Which of the 11 sheets that contain tantalum reaches an energy above the bulk of 0.55 J/m², within 0.01 J/m²? To answer this, PBE+D3(BJ) calculations in VASP 6.6.1 are run for one candidate at a time. From earlier calculations, the layer spacings of the candidates are as follows.

```
candidate       form  layer spacing (Å)
TaWMoS6     2 layers               5.93
ZrHfTaSe6   2 layers               6.08
HfTaSe4     2 layers               6.11
Ta2ReMoS8   2 layers               5.97
TaAsBr      3 layers               6.32
ZrTaS4      4 layers               5.74
Ta2CS2      2 layers               8.39
TaMoSe2S2   2 layers               6.06
HfTaTe2Se2  2 layers               6.40
HfTaSn2S8   2 layers               5.78
TaTeS       3 layers               6.33
```

Among sheets that contain tantalum, a larger layer spacing has mostly gone with a higher energy above the bulk in earlier results. The choice of candidates follows this trend.

For TaMoSe2S2, the first candidate, the energy above the bulk comes out as 0.64 J/m².

With the result too high, ZrTaS4 is chosen for its smaller layer spacing of 5.74 Å. It yields 0.55 J/m².

With this result, the crystal sought has been found.